At which share of Ru replaced by Co does the Debye temperature of AlRu (CsCl type) come to 514.5 K, within 6.0 K? The question was answered with PBE calculations carried out in the unnamed code. Runs are available at 0, 25, 50, 75 and 100 % and at no other settings, which means the setting in question can only be one of these.

Starting at 50 %, the calculation gives 576.2 K. Being too high, this value calls for a second run to settle the direction, made at 75 % and giving 619.9 K. Drawing a straight line through the two most recent points puts the target at roughly 15 %, and the run at 25 %, the nearest available setting, yields 529.8 K. The change went the right way but fell short, and a run further along, at 0 %, yields 511.8 K. Since the value is within the tolerance, the search ends at this run, having used four runs in total. Interpolated between the runs, the setting for exactly 514.5 K comes to about 3.7 %.